**Finding the pressure that gives Al2HgTe4 (I-4) the wanted band gap**

For Al2HgTe4 (I-4), the band gap should come to 0.791 eV, within 0.020 eV, and the task is to find the pressure that does this. Calculations are made with PBEsol in GPAW. Runs are possible only at the following settings: 0, 1, 2 and 4 GPa.

The run at 0 GPa comes out at 1.179 eV. The value from the first run, taken at an end of the range, was too high. The settings left to try all lie on the same side of it. Of these, 2 GPa is next, with a result of 0.967 eV. The straight line through the two latest points crosses the target at roughly 3.7 GPa. At 4 GPa, the nearest setting, the value is 0.795 eV. This lies within the tolerance of the target, so the search ends here.